We require the biaxial strain in the (001) plane that brings the density of Ti2NiPd3Ge3 (Amm2) to 8.052 g/cm³ (tolerance 0.020 g/cm³). Runs were made with SevenNet at the SevenNet-l3i5 level. Only the settings -1.5, 0, +1.5 and +3 % are available for calculation.

At 0 % the result is 8.270 g/cm³.

The result stands too high, and stretching a crystal usually lowers its density. On that basis +1.5 % is chosen next and gives 8.159 g/cm³.

A straight line through the last two runs reaches the target at about +2.9 %. The nearest available setting is +3 %, which gives 8.043 g/cm³.

This is within tolerance of the target, so the search ends after three runs.

The runs described above are listed below in the order in which they were carried out.

| strain (%) | density (g/cm³) |
|---|---|
| 0 | 8.270 |
| 1.5 | 8.159 |
| 3 | 8.043 |